Target: an elastic constant C33 of 123.08 GPa, within 6.00 GPa. Candidates: 12 crystals with the wurtzite structure. Each is calculated in turn with CHGNet 0.3.0 in the chgnet package. From earlier calculations, the mean nearest-neighbour distance is known for every candidate:

| candidate | mean nearest-neighbour distance (Å) |
|---|---|
| AlN | 1.903 |
| GaSb | 2.687 |
| InN | 2.187 |
| AlAs | 2.480 |
| BP | 1.964 |
| ZnSe | 2.485 |
| AlSb | 2.690 |
| GaP | 2.381 |
| InP | 2.579 |
| InAs | 2.682 |
| MgS | 2.467 |
| AlP | 2.385 |

The choice is guided by earlier results for crystals with the wurtzite structure: where the mean nearest-neighbour distance is larger, the elastic constant C33 is mostly lower. For AlN, the first candidate, the elastic constant C33 comes out as 309.87 GPa. Too high. Next comes InP, with a larger mean nearest-neighbour distance of 2.579 Å. Result: 57.03 GPa. The last two results, joined by a straight line, reach the target at a mean nearest-neighbour distance of about 2.402 Å. Of those left, AlP (2.385 Å) is closest. It gives 99.18 GPa. A linear estimate from the last two results gives a mean nearest-neighbour distance of about 2.275 Å. The closest remaining candidate is InN, with 2.187 Å. It gives 142.70 GPa. The result exceeds the target, so a crystal with a larger mean nearest-neighbour distance follows. GaP, with 2.381 Å, gives 124.41 GPa. That matches 123.08 GPa within the tolerance. The search stops after five runs.